# The share of W replaced by Mo needed for a given longitudinal speed of sound of YTaW4 (F-43m)

The question here is at which share of W replaced by Mo the longitudinal speed of sound of YTaW4 (F-43m) reaches 4.791 km/s, within 0.010 km/s. Calculations with MACE-MPA-0 in MACE 0.3.16 answer it. Since the calculations can only be done at 0, 25, 50, 75 and 100 %, the question really comes down to which of these settings gets closest.

At 50 %, the starting point, the result is 4.696 km/s. That is too low, and one run alone does not tell which way to go, so the second run is at 75 %. It gives 4.785 km/s. Since this is within the tolerance, the search is finished, with two runs in total.